Worked example: finding the biaxial strain in the (0001) plane at which Cd2SnPb2Te5 (R3m) reaches a chosen mean nearest-neighbour distance

Here is a search problem. For Cd2SnPb2Te5 (R3m), at which biaxial strain in the (0001) plane does the mean nearest-neighbour distance come to 3.1120 Å within 0.0020 Å? The runs use PBEsol in VASP. For this exercise, a calculation can be done at -1.5, -0.75, 0, +0.75 and +1.5 %, but not in between or beyond these values.

We start at 0 %. The result is 3.0965 Å.

With the result too low, we use a piece of physics: stretching a crystal usually moves its atoms apart. That puts the next setting at +0.75 %, and the calculation gives 3.1040 Å.

A straight line through the last two runs reaches the target at about +1.55 %. The nearest available setting is +1.5 %, and it gives 3.1115 Å.

This meets the target of 3.1120 Å within the tolerance, which took three runs in all.

All of the runs so far are collected in the following table, listed in the order they were made.

| strain (%) | mean nearest-neighbour distance (Å) |
|---|---|
| 0 | 3.0965 |
| 0.75 | 3.1040 |
| 1.5 | 3.1115 |